Among 12 crystals that contain tellurium, we look for a Debye temperature of 244 K, within 6 K. One candidate at a time, PET-MAD-S 1.6 calculations in UPET give the Debye temperature. Previous calculations supply the volume per atom for all candidates. We list them here.

| candidate | structure | volume per atom (Å³) |
|---|---|---|
| GaCuTeS | Cc | 22.7 |
| MgHg2Te2Se | P3m1 | 32.8 |
| Na2HgSnTe2S2 | Fmm2 | 32.4 |
| Rb2YTe2F | Cmmm | 33.4 |
| CdPbTeSe | R3m | 28.7 |
| ScCuTe2 | I-42d | 30.3 |
| CdHgTeS | R3m | 30.3 |
| BeCdTeSe | P3m1 | 25.7 |
| Zn2Cd2TeSe2S | P3m1 | 26.2 |
| ZnTe | zinc blende | 28.5 |
| Ge2TeSe | P4/mmm | 24.6 |
| Cd2Cu4Si2Te7Se | P1 | 27.6 |

Earlier results for crystals that contain tellurium suggest a rule of thumb. If the volume per atom is larger, the Debye temperature is mostly lower, and this steers the search.

We start with ZnTe, which gives 226 K.

Too low, so we pick Zn2Cd2TeSe2S, with a smaller volume per atom of 26.2 Å³, and get 217 K.

Zn2Cd2TeSe2S moves the result away from the target, which shows the limits of the volume per atom as a guide. We need a higher result, so we take Ge2TeSe, with a smaller volume per atom of 24.6 Å³. The calculation gives 284 K.

Fitting a straight line to the last two results gives about 25.6 Å³ for the volume per atom. The closest candidate left is BeCdTeSe (25.7 Å³), which yields 242 K.

The search therefore ends with this crystal as the one we are looking for.